# Tuning the band gap of MoS2 (P6_3/mmc) by biaxial strain in the (0001) plane

At what biaxial strain in the (0001) plane is the band gap of MoS2 (P6_3/mmc) equal to 1.297 eV, within 0.005 eV? HSE06 calculations in PySCF give the answer. Atomic positions and cells were first relaxed with PBE+D3(BJ). Calculations can be done at -2, -1, 0, +1 and +2 % and at no other setting.

The first run, at 0 %, gives 1.288 eV. This falls short of the target. To find the direction, a second run is made at +1 %. The result is 1.268 eV. The last step moved away from the target, so the search turns to -2 % on the other side. It gives 1.347 eV. With the target between -2 % and 0 %, -1 % is tried next. It gives 1.314 eV. Between -1 % and 0 % the result crosses 1.297 eV, yet neither setting lands within the tolerance. No setting in between is available. The nearest result is 1.288 eV, from 0 %. Interpolating linearly gives about -0.3 %.